**Tuning the lattice parameter a of ZnIn2Te4 (I-4) through the share of In replaced by Ga**

Our aim is a lattice parameter a of 8.4222 Å for ZnIn2Te4 (I-4), within 0.0100 Å, by choosing the share of In replaced by Ga. We find the right setting through PBEsol calculations done with VASP 6.6.1. We are restricted here to a fixed set of settings, namely 0, 25, 50, 75 and 100 %.

We start with 25 % and obtain 8.5413 Å. We are too high so far, but one point alone does not show the direction. A run at 50 % gives 8.4608 Å. The direction was right, but the target is not yet reached. Going on to 100 %, we obtain 8.3881 Å. If we draw a straight line through the last two results, it meets the target near 77 %. We therefore run at 75 %, the closest available setting, and obtain 8.4273 Å. The result is within the tolerance of the target value, so no further runs are needed. In total the search took four runs.